The task is to find which of 14 films with (110) faces has an electron affinity of 1.5 eV, within 0.1 eV. For this, the electron affinity of one candidate after another is calculated with r2SCAN, using VASP 6.6.1. Before these calculations, the crystal structures had been relaxed with PBEsol. Before the search is started, the known values of band gap for the candidates are listed, taken from earlier calculations.

| candidate | crystal structure | film | band gap (eV) |
|---|---|---|---|
| AlP(110) | zinc blende | 13.6 Å | 1.363 |
| GeS2(110) | I-42d | 7.9 Å | 2.261 |
| SnSeS(110) | I4_1md | 5.3 Å | 1.075 |
| GaSb(110) | zinc blende | 13.0 Å | 0.650 |
| ZnO(110) | zinc blende | 9.7 Å | 1.548 |
| SnO2(110) | rutile | 13.5 Å | 1.217 |
| NaBr(110) | rock salt | 4.2 Å | 4.687 |
| ScCuSe2(110) | I-42d | 8.0 Å | 1.024 |
| YAuPb(110) | half-Heusler | 4.8 Å | 0.420 |
| Si3SeO5(110) | – | 11 Å, Se at the surface | 3.008 |
| BaZnF4(110) | Cmc2_1 | 4.0 Å | 5.651 |
| CdTe(110) | zinc blende | 11.4 Å | 1.804 |
| SiC(110) | zinc blende | 4.6 Å, H-capped | 3.082 |
| PbS(110) | rock salt | 12.5 Å | 1.321 |

In earlier results for films with (110) faces, crystals with a larger band gap mostly showed a smaller electron affinity. Candidates are therefore picked with this trend in mind.

1. The first candidate is SnO2(110), for which an electron affinity of 6.6 eV is obtained.
2. The result lies above the target. For this reason BaZnF4(110) is taken next, as its band gap is larger (5.651 eV). A value of 1.5 eV is obtained.

This crystal is therefore the one that was looked for, and the search is complete.